This section follows a search among 10 crystals of four elements for a longitudinal speed of sound of 2.26 km/s, within 0.09 km/s, in which the candidates are calculated one at a time with MACE-MPA-0 in MACE 0.3.16.

The candidates are listed below together with their mean atomic mass, which is known already.

| candidate | mean atomic mass (u) |
|---|---|
| LiSn2BiO6 (P4/mmm) | 54.9 |
| In8As4P3N (R3m) | 82.8 |
| KLiTa2S6 (Cmmm) | 60.0 |
| BaSrCuO3 (Pmmn) | 56.1 |
| CaRhSO2 (P4/mmm) | 41.4 |
| LiCrAsI (P3m1) | 65.2 |
| LiPbIO (C2/m) | 89.3 |
| Cd2Ge2Sb3P (C2) | 95.8 |
| ZnAg2SiSe4 (I-4) | 78.1 |
| Na3Bi2PS6 (P-3m1) | 59.2 |

Earlier results for crystals of four elements show that those with a higher mean atomic mass mostly have a lower longitudinal speed of sound. This guides the choice among the candidates.

The first candidate is Na3Bi2PS6, whose longitudinal speed of sound comes out as 4.18 km/s.

The value is above the target, and the next candidate is therefore LiPbIO, whose mean atomic mass of 89.3 u is higher. Its result is 2.22 km/s.

This meets the target 2.26 km/s within the tolerance, and the search among the crystals concludes after two runs.